Aim: among 15 crystals of three elements, find one with an effective hole mass of 0.797 mₑ, within 0.030 mₑ. Candidates are calculated one by one with r2SCAN+D4 in VASP 6.6.1. Earlier calculations already provide the minimum direct gaps of the candidates, shown here:

| candidate | structure | minimum direct gap (eV) |
|---|---|---|
| InHO2 | Pmn2_1 | 2.60 |
| InBiS3 | R3m | 1.54 |
| Li5BiO | F-43m | 0.52 |
| BiSbTe3 | P2/m | 0.51 |
| SbSeI | Pnma | 1.71 |
| GaB7N8 | Imm2 | 2.21 |
| MgZn3O4 | Pmc2_1 | 1.79 |
| MgSiP2 | Pna2_1 | 2.27 |
| MgHgS2 | P-4m2 | 1.54 |
| B2SbP | R3m | 1.74 |
| InBiTe3 | R3m | 1.12 |
| GaBN2 | P-4m2 | 3.98 |
| Al4Se3S | P3m1 | 2.73 |
| MgSiSb2 | Pna2_1 | 1.27 |
| InBiSe3 | R3m | 1.14 |

Since a larger minimum direct gap has mostly meant a larger effective hole mass for crystals of three elements in earlier results, the next candidate is picked by its minimum direct gap. First candidate: InHO2, with an effective hole mass of 1.138 mₑ. The result is too high. Next comes InBiS3, whose minimum direct gap is smaller (1.54 eV). It gives 0.821 mₑ. This crystal fits the target, so the search stops here.